Which of these 11 crystals that contain rhodium reaches a density of states near the Fermi level of 0.490 states/eV per atom within 0.030 states/eV per atom? Running them in turn with LAK in VASP 6.6.1. Relaxation was done separately, with r2SCAN.

Candidates and their mean atomic mass, known in advance:

```
candidate        mean atomic mass (u)
RhRu2 (C2/c)                    101.7
CuRhAs (P-62m)                   80.5
Zr2Rh (I4/mcm)                   95.1
Cu2Rh (P-3m1)                    76.7
Al6CuRh (P-6m2)                  41.0
RhIr (Pmmm)                     147.6
RhIrO4 (Cmmm)                    59.9
CoRhAs (P-62m)                   78.9
MnRhAs (P-62m)                   77.6
RhRu (C2)                       102.0
PtRhW6 (P4/mmm)                 175.1
```

Earlier results on crystals that contain rhodium: mean atomic mass and density of states near the Fermi level mostly rise together. A higher mean atomic mass usually means a higher density of states near the Fermi level. This guides which candidate to try.

Run 1 is RhIr. Its density of states near the Fermi level comes out at 1.072 states/eV per atom. Over target, so lower mean atomic mass next. Candidate Cu2Rh, mean atomic mass 76.7 u. Result: 0.772 states/eV per atom. Too high. Next comes Al6CuRh, whose mean atomic mass is lower at 41.0 u. Its result is 0.317 states/eV per atom. From the last two results, a straight line points to a mean atomic mass of about 54.6 u. Ran RhIrO4 (59.9 u): 0.510 states/eV per atom. Result for RhIrO4 is 0.510 states/eV per atom, close enough to 0.490 states/eV per atom. Search ends after four runs.